**A target band gap among crystals of three elements**

The aim is a band gap of 0.72 eV (within 0.10 eV) among 11 crystals of three elements. HSEsol calculations in VASP treat one candidate at a time. Geometry relaxation had been carried out with PBEsol before these calculations.

For every candidate, mean atomic mass is known in advance:

```
candidate,mean atomic mass (u)
LaInO3 (cubic perovskite),60.3
Ru3OsP8 (C2/m),61.8
MgZnO2 (P-4m2),30.4
K2MoCl6 (Fm-3m),43.0
Li2ZrO3 (C2/c),25.5
Pb6SeS5 (P-3m1),123.5
Ga3As2N (I-4m2),62.2
K4ZnP2 (R-3m),40.5
Pb2SeS (P-4m2),131.4
RbNbO3 (Amm2),45.3
In4SbAs3 (P-43m),100.7
```

Among crystals of three elements, a higher mean atomic mass has mostly gone with a smaller band gap in earlier results. The choice of candidates follows this trend.

The calculation for Li2ZrO3 comes first and returns 5.48 eV.

Next is Pb6SeS5, whose mean atomic mass of 123.5 u is higher. Its result is 0.66 eV.

Matching the target of 0.72 eV, this crystal is the one sought, found after two runs.